**Picking one of the crystals of space group C2/m by its minimum direct gap**

The task is to pick out, from 10 crystals of space group C2/m, a crystal whose minimum direct gap is 1.016 eV within 0.070 eV. Each candidate is calculated in turn with PBE, using GPAW 26.7.0. From earlier calculations, the formation energy of each candidate is already known. Here they are:

| candidate | formation energy (eV/atom) |
|---|---|
| LiAg3Br4 | -0.6823 |
| ZnSiO3 | -1.9996 |
| LiAg3Cl4 | -0.7847 |
| Li2P3 | -0.3535 |
| Sr2TaInN4 | -0.5994 |
| Pb8Se5S3 | -0.5528 |
| AlIn2Cu3O6 | -1.3661 |
| LiAg3I4 | -0.5286 |
| Mg3Zn2Cd3S8 | -0.8428 |
| Hf2In2O7 | -2.4473 |

Earlier results for crystals of space group C2/m show that those with a higher formation energy mostly have a smaller minimum direct gap, so I used that to guide the choice.

I started with AlIn2Cu3O6, which gave 1.212 eV.

The result lies above the target. The next candidate was Mg3Zn2Cd3S8, with a higher formation energy of -0.8428 eV/atom, and it gave 1.024 eV.

That matches the target of 1.016 eV within the tolerance, so this is the crystal I was looking for. It took two runs to find it.